For Zr2SiGeO8 (Pmmm), the biaxial strain in the (010) plane is sought at which the band gap equals 1.268 eV to within 0.007 eV. The runs are done with PBEsol in SIESTA 5.4.2. The available settings are limited to -1.5, -1, -0.5 and 0 %.

A first calculation at 0 % yields 1.210 eV. An end-of-range setting was used first. Its value was too low, and only one direction was left open. The next run, at -1 %, gave 1.316 eV. By a straight line through the two latest values, the target lies at about -0.55 %. At -0.5 %, the nearest setting, the result is 1.272 eV. The value is close enough to the target, so no further run is needed. The search took three runs.